Which of 8 crystals of space group Fm-3m has a band gap of 2.85 eV, within 0.10 eV? The band gap is calculated with PBEsol+U in VASP, one candidate at a time. The following table lists the mean nearest-neighbour distance for every candidate, taken from earlier calculations.

```
candidate  mean nearest-neighbour distance (Å)
Ba2FePbO6                                 2.15
Cs2MgZnF6                                 2.26
Ba2ZnTeO6                                 2.15
Sr2ZrTiO6                                 2.15
Ba2HfTiO6                                 2.19
Ba2TiSnO6                                 2.18
WMoO6                                     1.89
La2AlRuO6                                 2.04
```

Among crystals of space group Fm-3m, a larger mean nearest-neighbour distance has mostly gone with a larger band gap in earlier results, and the search uses this as a guide.

Starting with WMoO6, the result is 0.33 eV.

The result is too low. A crystal with a larger mean nearest-neighbour distance follows, La2AlRuO6 at 2.04 Å, and gives 0.00 eV.

The rule of thumb fails for La2AlRuO6, whose result moved away from the target. The mean nearest-neighbour distance does not settle the matter alone. To raise the result, a crystal with a larger mean nearest-neighbour distance is taken: Ba2TiSnO6 (2.18 Å). Its result is 2.82 eV.

The result lies within the tolerance, so this crystal is the one sought. The search took three runs.